### The maximum zone-centre phonon frequency without LO shift of crystals of space group P-6m2: a screening study

Which of 10 crystals of space group P-6m2 has a maximum zone-centre phonon frequency without LO shift of 308 cm⁻¹, within 20 cm⁻¹? We calculate the maximum zone-centre phonon frequency without LO shift with PET-MAD-S 1.6+D3(BJ) in UPET, one candidate at a time. For each candidate, the volume per atom is available from earlier calculations:

```
candidate  volume per atom (Å³)
InTe                      35.23
GaTlTeSe                  30.50
WTeS                      21.24
WSeS                      19.26
B4PN3                     11.40
MoSeS                     19.14
Al2PN                     16.53
AlSe                      24.92
Ga4Se3S                   23.56
GaSe                      24.38
```

Earlier results for crystals of space group P-6m2 show that those with a larger volume per atom mostly have a lower maximum zone-centre phonon frequency without LO shift, and we use this to guide the choice. AlSe is the first candidate. Its result is 456 cm⁻¹. Because the last result is too high, the next choice is GaTlTeSe, a crystal with a larger volume per atom (30.50 Å³). It gives 288 cm⁻¹. This matches the target of 308 cm⁻¹ within the tolerance, so this crystal is the one we were looking for, found after two runs.